At which biaxial strain in the (001) plane does the band gap of RbK2Mn2F7 (I4/mmm) reach 1.938 eV, within 0.007 eV? We answer this with vdW-DF calculations in SIESTA. The crystal structures used here are relaxed beforehand with PBE. The workflow accepts only 0, +0.5, +1 and +1.5 % as settings, so the answer has to come from this list.

Our first run uses 0 % and returns 1.880 eV. Our first run sits at an extreme setting, and its value comes out too low. Only settings on one side remain, so we try +0.5 % next, which gives 1.935 eV. The result falls within the tolerance, and we stop after two runs.